At which biaxial strain in the (001) plane does the net spin moment per atom of MnFe2Ni3 (P2/m) reach 1.341 μB, within 0.006 μB? We answer this with calculations using PBEsol in GPAW 26.7.0. Only a fixed set of settings is available. These are -2.25, -1.5, -0.75 and 0 %.

We begin with 0 %. This gives 1.435 μB. The first run was made at an extreme setting. Its result was too high. That leaves only the settings on one side. The next choice is -1.5 %, which gives 1.337 μB. The result agrees with 1.341 μB within the tolerance. The search ends after two runs.